The question here is at which biaxial strain in the (100) plane the density of CrWSi2Ge2 (Amm2) reaches 8.901 g/cm³, within 0.030 g/cm³. Calculations with LDA in the unnamed code are used to answer it. Only the settings -2, -1, 0, +1 and +2 % were available for the runs.

First, 0 % is tried, giving 9.194 g/cm³.

It is known that stretching a crystal usually lowers its density. With the present value too high, the next run therefore uses +2 %, which yields 8.905 g/cm³.

Here the tolerance is met, and the search stops after two runs in total.